## Finding the biaxial strain in the (0001) plane that gives GeTe (R3m) a chosen in-plane stress

Let us ask at what biaxial strain in the (0001) plane the in-plane stress of GeTe (R3m) equals -1.05 GPa, allowing a tolerance of 0.20 GPa. The answer comes from calculations with PBEsol, made in VASP. For this question the available settings are -2, -1, +1 and +2 %, and the answer must be drawn from among them.

We begin at -2 % and obtain -2.15 GPa.

The value so far is too low. Since more stretching needs more tensile stress, the next setting lies on the side that corrects this, and it is -1 %. It gives -1.04 GPa.

This lies within the tolerance of the target, so the search ends after two runs.